## Selecting from crystals that contain palladium by volume per atom

The aim was to find, among 9 crystals that contain palladium, a crystal with a volume per atom of 24.75 Å³ within 0.40 Å³. Calculations used PBEsol in VASP 6.6.1, one candidate after another.

For each candidate, the table gives the known mean atomic mass.

| candidate | mean atomic mass (u) |
|---|---|
| Ti2PdPt (Pmm2) | 99.31 |
| PdPtTeS (Pmm2) | 115.29 |
| HgPd3 (I4/mmm) | 129.96 |
| PdBiTe (P2_13) | 147.67 |
| Rb2PdBr4 (P4/mmm) | 85.28 |
| ZrPdGe2 (Pmc2_1) | 85.73 |
| Ni2AgPdSi4 (Pm) | 55.50 |
| Y2PdO4 (I4/mmm) | 49.75 |
| AlCuPd2 (P4/mmm) | 75.84 |

We guided the choice by a trend seen in earlier results for crystals that contain palladium. Those with a higher mean atomic mass mostly show a larger volume per atom.

1. For Y2PdO4, the first candidate, the volume per atom is 12.67 Å³.
2. The result falls short of the target. Ti2PdPt, with its higher mean atomic mass of 99.31 u, gives 15.08 Å³.
3. To raise the result, we chose HgPd3, whose mean atomic mass is higher (129.96 u). This gives 15.73 Å³.
4. The value is too low. The next candidate, PdBiTe, has a higher mean atomic mass of 147.67 u and gives 24.48 Å³.

This crystal meets the target of 24.75 Å³, and the search ends.